Question: which pressure gives WS2 (2H-MoS2 type) a width of the top valence band of 2.19 eV, to within 0.02 eV? Runs with the unnamed plane-wave code at the PBEsol level settle it. Runs are available only at -2, -1, 0, 0.9, 2.1, 4.5 and 9 GPa.

Starting at 0 GPa, we obtain 2.05 eV. Since the value is too low and one run leaves the direction open, we test −2 GPa and get 1.96 eV. A straight line through the last two runs reaches the target near 3.11 GPa. The nearest available setting, 2.1 GPa, gives 2.13 eV. From a straight line through the last two runs, the estimate is 3.55 GPa. The run at 4.5 GPa, nearest to it, gives 2.20 eV. The result is within tolerance, which ends the search after four runs.

Every run, listed in the order it was made:

| pressure (GPa) | top valence band width (eV) |
|---|---|
| 0 | 2.05 |
| −2 | 1.96 |
| 2.1 | 2.13 |
| 4.5 | 2.20 |